For MgZnO2 (P3m1), we search for the biaxial strain in the (0001) plane that gives a longitudinal speed of sound of 6.551 km/s within 0.020 km/s, using PBEsol in Quantum ESPRESSO 7.5. The data set contains runs at -2, -1, 0, +1 and +2 % only.

The first run, at 0 %, gives 6.646 km/s. Too high, but one run leaves the direction unknown. We therefore run at +2 %, which yields 6.369 km/s. The last two runs, joined by a straight line, point to about +0.7 %. The closest available setting, +1 %, gives 6.547 km/s. With 6.547 km/s at +1 %, the result lies within the tolerance, and the search ends after three runs.